At which biaxial strain in the (001) plane does the volume per atom of SrTi2PbO6 (P4/mmm) reach 12.433 Å³, within 0.030 Å³? Calculations with r2SCAN in VASP 6.6.1 are used to answer this. Calculations are available at -2, -1, 0, +1 and +2 % and at no other settings.

The search opens with a run at 0 %, which gives 12.108 Å³.
With the current result too low, the next step follows from the fact that stretching a crystal usually gives it more volume. That step is +1 %, and its value is 12.267 Å³.
The linear estimate from the last two runs is about +2.0 %, and the nearest available setting, +2 %, yields 12.430 Å³.
Here the result agrees with the target of 12.433 Å³ to within the tolerance, and the search closes after three runs.

The complete sequence of runs, as carried out, is summarised in the following table.

| strain (%) | volume per atom (Å³) |
|---|---|
| 0 | 12.108 |
| 1 | 12.267 |
| 2 | 12.430 |